### Which value of the strain along [110] under uniaxial stress gives MgO (rock salt) the wanted mean nearest-neighbour distance

We sought the strain along [110] under uniaxial stress at which the mean nearest-neighbour distance of MgO (rock salt) reaches 2.086 Å, within 0.001 Å. The mean nearest-neighbour distance was calculated with PBEsol in Quantum ESPRESSO. Only 0, +1.2, +2.4 and +3.6 % are available as settings for the runs.

Starting at 0 %, we obtain 2.108 Å. An extreme setting was tried first. It gave a value that was too high, which left settings on one side only. The second run, with +1.2 %, gave 2.101 Å. A straight line through the last two runs reaches the target at about +3.8 %. The nearest available setting is +3.6 %, which gives 2.086 Å. This is within the tolerance, and the search ends.